# Picking a crystal from crystals of four elements to match a set minimum direct gap

I want to find, among 10 crystals of four elements, one with a minimum direct gap of 1.143 eV within 0.070 eV. Each candidate is calculated separately with PW91 in GPAW 26.7.0. For each candidate I already know the formation energy from earlier calculations:

| candidate | structure | formation energy (eV/atom) |
|---|---|---|
| TiTl2As2S6 | P-3 | -0.560 |
| AlInCu2O4 | P-3m1 | -1.522 |
| HfSnTe2Se2 | C2 | -0.458 |
| HfTiPb2O6 | Amm2 | -2.440 |
| HfTiGe2O6 | Amm2 | -2.311 |
| HfTl2As2S6 | P-3 | -0.640 |
| ZnHgSiTe4 | I-4 | -0.202 |
| Tl2SnAs2S6 | P-3 | -0.319 |
| AlGaCu2O4 | P-3m1 | -1.707 |
| Lu2ScAlO6 | P4/mmm | -3.023 |

In earlier results for crystals of four elements, the minimum direct gap is mostly smaller when the formation energy is higher. This tells me which candidate to try.

I start with HfTl2As2S6, whose minimum direct gap comes out as 1.942 eV. Too high. I move to a higher formation energy and choose ZnHgSiTe4 (-0.202 eV/atom), which gives 1.091 eV. That matches the target of 1.143 eV within the tolerance, so I stop here.